Among 11 crystals that contain lithium, we look for a band gap of 1.1 eV within 0.2 eV, calculating one candidate after another with PBE+D4 in VASP 6.6.1. The crystal structures had been relaxed with PBEsol before these calculations. The known mean atomic mass of all candidates is listed in the following table.

```
candidate	mean atomic mass (u)
Li6HS2Cl (C2)	14.22
Li2AlAg (F-43m)	37.18
NaLi4F5 (I4/mmm)	14.57
Na2LiN3O6 (Imm2)	15.91
LiInAsCl (R3m)	58.03
Li3Ag (Fm-3m)	32.17
LiCu7O4 (C2/m)	42.98
Li2HIO (Pnma)	31.56
NaLi2H3 (P-3m1)	6.65
Cs2LiGaH4F2 (C2/m)	38.45
Cs2LiGaI6 (P4/mmm)	110.39
```

Earlier results for crystals that contain lithium show that those with a higher mean atomic mass mostly have a smaller band gap. This guides the choice of candidates.

1. Starting with Na2LiN3O6, we obtain 2.2 eV.
2. To bring the value down, the next candidate has a higher mean atomic mass. This is Li2HIO at 31.56 u, giving 4.5 eV.
3. Li2HIO did not follow the expected trend: its result lies further from the target. Other factors besides the mean atomic mass matter, and the search continues. To bring the value down, the next candidate has a higher mean atomic mass. This is LiInAsCl at 58.03 u, giving 1.0 eV.

The result is close enough to 1.1 eV, and this crystal completes the search.